# The minimum direct gap of crystals that contain magnesium and the choice of a crystal

A minimum direct gap of 2.799 eV, within 0.100 eV, is sought among 15 crystals that contain magnesium, calculating the candidates one by one with LDA in CP2K. The geometries come from an earlier relaxation with r2SCAN.

The mean atomic mass of each candidate is already known and is listed below.

```
candidate	structure	mean atomic mass (u)
Mg4Cd3O7	Imm2	39.0
MgCr2O4	I4_1/amd	27.5
NaMgF3	Pnma	20.9
Mg2Zn5O7	R3m	34.8
Cs2MgCdBr6	P-3m1	88.2
MgCu2SiSe4	Pmn2_1	61.9
MgZn4O5	I-4m2	36.6
MgZn2CdO4	Amm2	41.4
Mg2Ge	antifluorite	40.4
MgO	wurtzite	20.2
CaMg2ZnCd2S6	Cm	47.6
Mg2SnO4	Pbam	33.0
MgZnO2	I4_1/amd	30.4
MgHg7O8	Cm	97.3
MgCdSe2	R-3m	73.7
```

For crystals that contain magnesium, earlier results show that a higher mean atomic mass mostly goes with a smaller minimum direct gap, and this guides the choice.

The first candidate is Mg2Ge, with a minimum direct gap of 0.850 eV. The result is too low, which points to a lower mean atomic mass. The next candidate is therefore NaMgF3, with a mean atomic mass of 20.9 u, and it gives 6.762 eV. Drawn through the last two results, a straight line meets the target at a mean atomic mass of about 34.0 u. Nearest among those left is Mg2Zn5O7, at 34.8 u. It yields 0.914 eV. A straight line through the last two results puts the target at a mean atomic mass of about 30.3 u. Of the crystals left, MgZnO2 comes nearest, at 30.4 u, and gives 3.070 eV. Too high. Moving to a higher mean atomic mass, the next candidate is Mg2SnO4 (33.0 u), which gives 2.800 eV. The crystal sought is thus found, its value meeting the target of 2.799 eV within the tolerance.